Sought: the biaxial strain in the (0001) plane at which Ga3Sb2As (P3m1) has a density of 5.362 g/cm³, within 0.010 g/cm³. Calculated with MACE-MPA-0 in MACE. The settings open to calculation are -1.5, -0.75, 0, +0.75 and +1.5 %, and no others.

At 0 % the result is 5.249 g/cm³. The value so far is too low. Since stretching a crystal usually lowers its density, the next run uses -1.5 %, which gives 5.367 g/cm³. That is close enough to the target, so the search stops here. An interpolation between runs gives about -1.436 % for exactly 5.362 g/cm³.